**Finding the biaxial strain in the (001) plane that gives MgTl (CsCl type) a chosen volume per atom**

For MgTl (CsCl type), the question is at which biaxial strain in the (001) plane the volume per atom reaches 23.931 Å³, within 0.008 Å³. Calculations with PET-MAD-S 1.6 in UPET 0.3.1 answer it one run at a time. Only the following settings can be computed: -0.75, 0, +0.75 and +1.5 %.

The search opens at +1.5 %, with a result of 24.101 Å³.

The value so far is too high. Since stretching a crystal usually gives it more volume, the next setting to try is +0.75 %, on the side this points to. It gives 24.028 Å³.

A straight line through the last two runs reaches the target at about -0.25 %. The nearest available setting is 0 %, which gives 23.962 Å³.

Still short of the target, we push on to -0.75 %. The run there yields 23.935 Å³.

This is close enough to the target of 23.931 Å³, so the search stops after four runs.

For reference, all the runs mentioned so far are collected here in the order they were made.

\begin{tabular}{lr}
\hline
strain (\%) & volume per atom (Å³) \\
\hline
1.5 & 24.101 \\
0.75 & 24.028 \\
0 & 23.962 \\
-0.75 & 23.935 \\
\hline
\end{tabular}